This search looks for the biaxial strain in the (0001) plane that gives MgTiNi2Bi2 (R3m) a volume per atom of 18.6 Å³, within 0.1 Å³. All runs use PET-MAD-S 1.6 in UPET. The available settings are -2, -1, 0, +1 and +2 %, and no others can be run.

At 0 %, the first calculation gives 19.0 Å³. We know that stretching a crystal usually gives it more volume. With the current value too high, that points toward −2 %, which comes out at 18.5 Å³. The target of 18.6 Å³ is met within the tolerance, and the search ends here. Interpolating between the runs, we would expect exactly 18.6 Å³ at about −1.60 %.